The aim of this numerical experiment is to find the biaxial strain in its plane at which the film height of SnTeSe (single layer) reaches 3.29 Å, within 0.01 Å, using PW91 calculations in VASP. The setup permits computations at 0, +1.2, +2.4 and +3.6 %, and no further settings are included in the series.

The search opens with a run at 0 %, which gives 3.41 Å. The extreme setting used in the first run produced a value that was too high, which leaves only one side of the range open. The run with +2.4 % follows and gives 3.33 Å.

A straight line through the last two runs reaches the target at about +3.6 %. The nearest available setting is +3.6 %, and there the calculation gives 3.29 Å. At +3.6 % the result of 3.29 Å satisfies the target of 3.29 Å, and no further runs are needed. In total, three runs were made.

All calculations made in the course of this search appear in the table below, in the order in which they were run.

| strain (%) | height (Å) |
|---|---|
| 0 | 3.41 |
| 2.4 | 3.33 |
| 3.6 | 3.29 |